At which strain along [0001] under uniaxial stress does the volume per atom of MoC (WC type) reach 10.029 Å³, within 0.006 Å³? I answer this with LDA calculations in CP2K. Keep in mind that the calculations cover just -1, -0.5, 0, +0.5 and +1 %. Values in between were not computed.

I start at -1 % and get 9.988 Å³.
The current result is too low. I use the fact that stretching a crystal usually gives it more volume to choose the side, and run -0.5 %. The result is 10.016 Å³.
I moved in the right direction but fell short, so the next run is at +0.5 %, further on. It gives 10.075 Å³.
With the target between the results at -0.5 % and +0.5 %, I go to 0 % next and obtain 10.045 Å³.
Neither -0.5 % nor 0 % gives a result within the tolerance, although they are neighbours and 10.029 Å³ lies between their results. There is no setting in between to try. The closest is -0.5 %, at 10.016 Å³, and a straight line between the two results suggests about -0.28 %.